Question: at what share of Cl replaced by F does the density of Na4TlBrCl4 (R-3m) reach 3.479 g/cm³, within 0.040 g/cm³? I answered this with PET-MAD-S 1.6 calculations in UPET 0.3.1. Only 0, 12.5, 62.5, 87.5 and 100 % can be run, and nothing in between.

Starting at 62.5 % gives 3.922 g/cm³. Above the target, and one run cannot tell which way to move. At 12.5 %: 3.564 g/cm³. The last two runs, joined by a straight line, reach the target at roughly 1 %. At 0 %, the nearest possible setting, the result is 3.457 g/cm³. That is close enough to 3.479 g/cm³ to be within the tolerance, so no further runs are needed.